**Setting the band gap of Na4SeS (P4/mmm) through the biaxial strain in the (001) plane**

Which biaxial strain in the (001) plane brings the band gap of Na4SeS (P4/mmm) to 2.089 eV? We accept anything within 0.005 eV. To find out, we run PBEsol in FLEUR MaX-R8.1. Nothing between the listed points is computed. The available settings are -2, -1, 0, +1 and +2 %.

We start at 0 %. The result is 2.171 eV. That is too high. One run does not tell us which way to go, so we try -1 %. It gives 2.190 eV. That made things worse. So we try +1 % instead, going the other way. It gives 2.147 eV. The trend is right. We just need more of it, so we run at +2 %. That gives 2.091 eV. This meets the target 2.089 eV within the tolerance. No more runs are needed.

All the runs are collected in the table that follows. The order is the order in which they were made.

| strain (%) | band gap (eV) |
|---|---|
| 0 | 2.171 |
| -1 | 2.190 |
| 1 | 2.147 |
| 2 | 2.091 |